## The mean nearest-neighbour distance of ScAlN2 (P4/mmm) as a function of biaxial strain in the (100) plane

We searched for the biaxial strain in the (100) plane that brought the mean nearest-neighbour distance of ScAlN2 (P4/mmm) to 2.165 Å, to within 0.002 Å, using PBE calculations in CP2K. Only a fixed set of settings was available for the simulations: -1.5, 0, +1.5 and +3 %.

The first run, at +3 %, gave 2.186 Å. The value so far was too high. Since stretching a crystal usually moves its atoms apart, the next run used +1.5 %, which gave 2.174 Å. A straight line through the last two runs reached the target at about +0.4 %. The nearest available setting was 0 %, which gave 2.164 Å. This matched 2.165 Å closely enough, and the search was complete.